**Finding the strain along [100] under uniaxial stress at which K2TaNbO6 (P4/mmm) reaches a given band gap**

Calculations with PBEsol in ABINIT are used to find a strain along [100] under uniaxial stress for K2TaNbO6 (P4/mmm). At that setting, the band gap should equal 1.62 eV within 0.01 eV. The structures used here come from an earlier relaxation with LDA. Calculations are available only at the following settings: 0, +1.5, +3 and +4.5 %.

At +1.5 %, the starting point, the value is 1.59 eV. This is too low. One run does not show which way to go. A second run is therefore made at 0 %. It gives 1.62 eV. This is within the tolerance. No further run is needed.